Calculations with r2SCAN in the unnamed plane-wave code are used to determine the share of Zn replaced by Cd at which ZnTe (wurtzite) attains a lattice parameter c of 7.58 Å, to within 0.03 Å. Runs are possible at no settings other than 0, 16.7, 66.7, 83.3 and 100 %, so the question can be answered only to within the spacing of this set.

The search opens with a run at 66.7 %, which gives 7.42 Å. As the result is too low and one run is not enough to tell the direction, we try 0 % next, which gives 7.10 Å. The last step went the wrong way, so the next run is made on the other side, at 83.3 %. It gives 7.51 Å. The last two runs, joined by a straight line, suggest that the target is reached at about 98 %. We therefore take 100 %, the nearest setting, and obtain 7.60 Å. This meets the target 7.58 Å within the tolerance, which concludes the search after four runs.